Which of 11 crystals that contain zirconium has a formation energy of −0.642 eV/atom, within 0.050 eV/atom? We calculate the formation energy with rVV10 in VASP 6.6.1, one candidate at a time. Earlier calculations provide the following values of the volume per atom for the candidates.

```
candidate  structure  volume per atom (Å³)
ZrHfN2F2       P-4m2                  11.8
Zr2TaNbN4       Pmm2                  11.7
Zr2Te3Se        P3m1                  30.5
ZrHfNb2N4       P3m1                  11.7
ZrPtP2Br2         Pm                  23.3
ZrWMo2Te8         Pm                  27.4
ZrTaNb2N4       P3m1                  11.4
ZrSn3S8        P-3m1                  23.4
ZrPdS4          P2/m                  20.9
ZrIn          P4/nmm                  23.8
Zr4Te7Se        P3m1                  31.3
```

Earlier results for crystals that contain zirconium show that those with a larger volume per atom mostly have a higher formation energy, and this guides the choice of the next candidate.

1. The search starts with ZrWMo2Te8, whose formation energy comes out as −0.216 eV/atom.
2. This is too high, so the next candidate has a smaller volume per atom: ZrPtP2Br2, with 23.3 Å³. It gives −0.634 eV/atom.

This crystal is therefore the one the search looks for.